Picking one of the crystals of space group C222 by its formation energy

Which of 10 crystals of space group C222 has a formation energy of -0.4406 eV/atom, within 0.1000 eV/atom? We calculate the formation energy with PBEsol in the unnamed plane-wave code, one candidate at a time. First, the volume per atom of every candidate. Earlier calculations give these values:

| candidate | volume per atom (Å³) |
|---|---|
| Mg2CdHg2Te5 | 33.952 |
| Hf2TiRuO8 | 12.718 |
| NbAl6W2 | 15.571 |
| HfTiNb2O8 | 12.854 |
| AuPdSn8 | 24.171 |
| AlIn3Au2Sb6 | 31.525 |
| Ti2NbSi4Ge2 | 14.539 |
| Ti2MoSi4Ge2 | 14.110 |
| AgAuSn8 | 24.933 |
| Nb2CrSi6 | 13.548 |

Earlier results give us a rule of thumb for crystals of space group C222. When the volume per atom is larger, the formation energy is mostly higher too. This guides which candidate we try. We begin with Hf2TiRuO8 and get -2.6843 eV/atom. The result is too low. We move to a larger volume per atom and take Mg2CdHg2Te5 (33.952 Å³). It gives -0.4557 eV/atom. This is the crystal we were looking for.